**Search among crystals that contain hafnium for a target density**

To identify a crystal with a density of 10.6 g/cm³ (tolerance 0.2 g/cm³) among 15 crystals that contain hafnium, candidates were calculated sequentially with PBEsol in VASP 6.6.1.

Known values of the mean atomic mass for all candidates are given in the following table.

```
candidate           structure  mean atomic mass (u)
HfO2                   P6_3mc                  70.2
Hf2B                 P6_3/mmc                 122.6
KHf2BiO6                Fm-3m                  70.1
HfH3                     R-3c                  45.4
HfSi                     Pnma                 103.3
Ba4ZrHf3O12            P4/mcc                  68.4
HfSi7                   P-43m                  46.9
ScHf                  WC type                 111.7
SrHfO3       cubic perovskite                  62.8
HfS                   WC type                 105.3
Hf3TiO8                  Cmmm                  59.3
HfO2                 fluorite                  70.2
HfSiO4                  P-4m2                  45.1
HfC               zinc blende                  95.3
HfO2                    I-42d                  70.2
```

Earlier results show that densities of crystals that contain hafnium mostly rise with their mean atomic masses. The choice of candidates follows this.

The first candidate is Hf2B. Its density comes out as 13.3 g/cm³. Above target. Next is HfSi, with a lower mean atomic mass (103.3 u). Result: 10.3 g/cm³. A straight line through the last two results puts the target at a mean atomic mass of about 105.2 u. Of the remaining candidates, HfS comes nearest (105.3 u), and it gives 10.5 g/cm³. With this result the target of 10.6 g/cm³ is met. This is the crystal sought.